Screening zinc-doped crystals for a set value of substitution energy

Which of 14 zinc-doped crystals has a substitution energy of 4.54 eV, within 0.20 eV? The substitution energy is calculated with r2SCAN in the unnamed code, one candidate at a time.

The distance to the site's neighbours of each candidate is known from earlier calculations and is listed below.

```
candidate	crystal structure	defect	mean distance to neighbours (Å)
GaBO3	R-3c	Zn-doped, cell of 40 atoms	1.7753
MnAl2Si	P6_3/mmc	Zn-doped, cell of 32 atoms	2.6494
NiPdSi2	Pmn2_1	Zn-doped, cell of 32 atoms	2.5610
LiAlO2	P4_12_12	Zn-doped, cell of 32 atoms	2.0976
Al3InN4	P3m1	Zn-doped, cell of 32 atoms	2.0172
TaInO4	P2/c	Zn-doped, cell of 24 atoms	2.1183
BaMgAgGe2	I-4m2	Zn-doped, cell of 45 atoms	2.7169
AlIn5As6	Cm	Zn-doped, cell of 24 atoms	2.4662
Ti10Ga6C	P-31m	Zn-doped, cell of 51 atoms	2.8323
Sc9Al3O2	P-3m1	Zn-doped, cell of 28 atoms	3.1024
Ga2AgAsSe2	I-4m2	Zn-doped, cell of 30 atoms	2.4500
TiTaAl2	P4/mmm	Zn-doped, cell of 32 atoms	2.8387
Si	Ia-3	Zn-doped, cell of 64 atoms	2.4762
Al2Ga4P5N	C2	Zn-doped, cell of 36 atoms	2.0680
```

For zinc-doped crystals, earlier results indicate that the substitution energy is mostly lower where the distance to the site's neighbours is larger. This serves as a guide.

1. Zn-doped TaInO4 is calculated first and gives a substitution energy of 3.08 eV.
2. The result falls short of the target. The next candidate should have a smaller distance to the site's neighbours, and Zn-doped GaBO3, at 1.7753 Å, is chosen. It yields 6.47 eV.
3. A straight line through the two most recent points reaches the target at a distance to the site's neighbours of roughly 1.9706 Å. The nearest candidate left is Zn-doped Al3InN4, at 2.0172 Å, and its result is 4.46 eV.

This crystal fulfils the condition. The search ends after three runs.